The aim is to find the strain along [100] under uniaxial stress at which Si2Sn (Cm) has a mean nearest-neighbour distance of 2.4609 Å, within 0.0009 Å. Each run is a PET-OMat-S calculation in UPET. Runs can only be done at 0, +1.2, +2.4 and +3.6 %.

The first run, at 0 %, gives 2.4533 Å. So far the result is too low. It is known that stretching a crystal usually moves its atoms apart. This points to +1.2 % as the next setting, which gives 2.4606 Å. That meets the target within the tolerance, so the search finishes with two runs.